For Ga2SeS (P-6m2), the volume per atom depends on the pressure. This search finds the pressure that gives a volume per atom of 21.930 Å³, within 0.080 Å³. The calculations are done with r2SCAN+rVV10 in the unnamed code. Calculations are restricted to the settings 0, 1, 2 and 3 GPa.

At 0 GPa, the first run gives 23.084 Å³. The value so far is too high. Since pressure lowers the volume per atom, the next setting is taken from the side this points to. That setting is 2 GPa. It gives 21.895 Å³. The result matches the target of 21.930 Å³ within the tolerance. No further runs are needed. An interpolation between the runs puts the exact value of 21.930 Å³ at about 1.94 GPa.